**Finding the share of Lu replaced by Sc that gives LuOs2 (P6_3/mmc) a wanted formation energy**

Our aim is to tune the share of Lu replaced by Sc until the formation energy of LuOs2 (P6_3/mmc) equals -0.3668 eV/atom within 0.0010 eV/atom, with every step computed using PBEsol in VASP. The calculations, however, can only be carried out at 0, 25, 50, 75 and 100 %, and at no other settings.

Starting at 25 %, we obtain -0.3479 eV/atom.

This is too high, and a single run does not tell us which way to move, so a second run is made at 75 %. It gives -0.3590 eV/atom.

Moving further in the same direction, to 100 %, follows from the last step having come up short. The result there is -0.3662 eV/atom.

With this result inside the tolerance, the search stops, having taken three runs in total.